The target was a minimum direct gap of 3.353 eV, within 0.100 eV. The candidates were 10 crystals of three elements. I calculated one at a time, with G0W0@PBEsol in VASP. All crystal structures come from an earlier relaxation with r2SCAN+D3(BJ). The table lists the mean atomic mass of each candidate. These values were known beforehand.

| candidate | mean atomic mass (u) |
|---|---|
| Ga2TeSe (R3m) | 87 |
| TeH3C4 (P2_1/c) | 22 |
| TiPtS4 (P2/m) | 62 |
| AlB3N4 (P-6m2) | 14 |
| In2SeS (P-6m2) | 85 |
| Ga2SeS (R3m) | 63 |
| W2SeS3 (Cm) | 90 |
| GaSeBr7 (Pc) | 79 |
| H3C4O (P2_1/c) | 8 |
| Ga2SeS (P-6m2) | 63 |

I chose by mean atomic mass. In earlier results for crystals of three elements, crystals with a higher mean atomic mass mostly have a smaller minimum direct gap. First up was Ga2SeS (P-6m2). The result was 2.171 eV. That is too low, so I picked a crystal with a lower mean atomic mass: AlB3N4, at 14 u. It gave 4.399 eV. The result was above the target. So I went to a higher mean atomic mass and chose TeH3C4 (22 u). That gave 3.413 eV. That matches 3.353 eV within the tolerance. This is the one. It took three runs.